Worked example: a target density among crystals that contain copper

Find, among 12 crystals that contain copper, one with a density of 14.0 g/cm³ within 0.3 g/cm³. Each candidate is calculated in turn with r2SCAN in the unnamed code. The mean atomic mass of each candidate is already known:

```
candidate                  mean atomic mass (u)
CuF (NiAs type)                            41.3
Al2Cu (Fm-3m)                              39.2
Cu3Au (Cu3Au type)                         96.9
ZnCu (Fd-3m)                               64.5
Cu5Au (P-62m)                              85.8
CuI (P6_3/mmc)                             95.2
ZnCu (P4/mmm)                              64.5
AlCu (CsCl type)                           45.3
YCuSe3 (cubic perovskite)                  77.9
Al2Cu (P6/mmm)                             39.2
Al3Cu (P4mm)                               36.1
Cu2Pt (cubic Laves)                       107.4
```

Guide: in earlier results for crystals that contain copper, the density is mostly higher where the mean atomic mass is higher. First, ZnCu (P4/mmm). Its density comes out as 8.6 g/cm³. Since the value is too low, Cu2Pt follows, its mean atomic mass being higher at 107.4 u. It yields 14.2 g/cm³. This is the one looked for. It agrees with 14.0 g/cm³ within the tolerance.